Tuning the electron affinity of Rb2SnF6 (P-3m1) through the thickness of a film with (10-10) faces

To find the thickness of a film with (10-10) faces at which Rb2SnF6 (P-3m1) attains an electron affinity of 2.271 eV, within 0.010 eV, we performed a series of PBE calculations with VASP. Since runs are possible only at 5.4, 10.7, 16.1 and 21.4 Å, the answer is restricted to these values.

At 5.4 Å, the initial run gives 1.935 eV. With the first run at the edge of the range giving too low a value, the search could continue in one direction only, and the run at 10.7 Å then gave 2.226 eV.

Because the value moved towards the target but fell short, we went on to 16.1 Å, where the calculation yields 2.276 eV. This value lies within the tolerance, so the search was complete after three runs.